I want to find which of the 8 crystals of space group R-3m reaches an elastic constant C11 of 313 GPa, within 20 GPa. To answer this I calculate one candidate at a time with MACE-MPA-0+D3(BJ) in MACE.

Earlier calculations give the mean nearest-neighbour distance for each candidate, as follows.

```
candidate,mean nearest-neighbour distance (Å)
Zr5SiN8,2.0329
AlGaCu2O4,1.8869
LiCoO2,1.9853
Sn2TeS3,2.6373
Y2AlIn2N5,2.2945
Si5PbN8,1.8602
SiC5N8,1.4462
CsLaTe2,3.3792
```

Earlier results for crystals of space group R-3m show that those with a larger mean nearest-neighbour distance mostly have a lower elastic constant C11. This relation guides the choice among the candidates.

1. First run: Y2AlIn2N5, giving 290 GPa.
2. Since the result is below the target, I picked a crystal with a smaller mean nearest-neighbour distance: LiCoO2, at 1.9853 Å. It gives 332 GPa.

That is within tolerance of the target, so this is the crystal the search was for.